At which pressure does Al4NiRhMo2 (R-3m) reach a mean nearest-neighbour distance of 2.5008 Å, within 0.0020 Å? We answer that by running LDA calculations in SIESTA 5.4.2. The runs are limited to 0, 4, 8 and 12 GPa, with nothing in between.

The first run, at 0 GPa, gives 2.5483 Å. So far the result is too high. The physics helps here: pressure usually brings the atoms closer together. Following that, we pick 4 GPa, which comes out at 2.5315 Å. A straight line through the last two runs hits the target at about 11.3 GPa. The nearest setting we can use is 12 GPa, which gives 2.5017 Å. This is close enough to 2.5008 Å, within the tolerance, so the search is done after three runs.

Here are all the runs from above, in the order we did them.

```
pressure (GPa),mean nearest-neighbour distance (Å)
0,2.5483
4,2.5315
12,2.5017
```